Here the biaxial strain in the (010) plane is varied until the mean nearest-neighbour distance of Sc2GeTe2Se2 (Pmm2) comes to 2.7433 Å, allowing 0.0006 Å either way. Each run is a SevenNet-0 calculation in SevenNet. Only the following settings can be run: -0.75, 0, +0.75 and +1.5 %.

Starting at +0.75 %, the calculation gives 2.7554 Å. The value so far is too high. Since stretching a crystal usually moves its atoms apart, the next setting to try is 0 %, which gives 2.7523 Å. The last step went the right way but not far enough, so the next run is at -0.75 %, further on. It gives 2.7435 Å. That is within tolerance of the target, so the search stops here.